# The density of crystals of space group P4/mmm: a search for a wanted value

Here we search 11 crystals of space group P4/mmm for a density of 9.42 g/cm³, allowing 0.50 g/cm³. The calculations use PBEsol in VASP and treat one candidate at a time. Each candidate comes with a known mean atomic mass, listed here.

```
candidate  mean atomic mass (u)
CuAu                        130
LuPbBr5                     112
LaBi2ClO4                    82
TiTe2                       101
Ba2TiO4                      55
TlAu                        201
TiAl5                        30
Ag3BiSb2                    129
TaNbO6                       46
BaSrI4                      122
AlBH6                         5
```

To choose among the candidates, we use a trend seen in earlier results for crystals of space group P4/mmm: those with a higher mean atomic mass mostly show a higher density.

We begin with LuPbBr5, which gives 6.82 g/cm³.

We are below the target, and a crystal with a higher mean atomic mass comes next: CuAu, at 130 u. Its result is 15.25 g/cm³.

The last two results give a linear estimate. The target should lie at a mean atomic mass of about 118 u. Among those left, BaSrI4 is closest at 122 u. It yields 4.61 g/cm³.

That lies below the target, so we look for a higher mean atomic mass. The choice is Ag3BiSb2, whose mean atomic mass is 129 u, and the result is 9.64 g/cm³.

Since this falls within the tolerance, this crystal is the answer, found after four runs.